Calculations with PBE in the unnamed code determine the biaxial strain in its plane at which the maximum zone-centre phonon frequency without LO shift of BiSbTe2Se (single layer) comes to 168.39 cm⁻¹, within 0.40 cm⁻¹. Calculations are available only at -1, 0, +1 and +2 %.

The search begins at +1 %, giving 162.35 cm⁻¹. Too low. One run gives no direction, so a second is made at +2 %: 159.59 cm⁻¹.

The last two runs, joined by a straight line, reach the target at about −1.2 %. The run at −1 %, the nearest setting, yields 168.39 cm⁻¹. This meets the target within the tolerance, and no further runs are needed.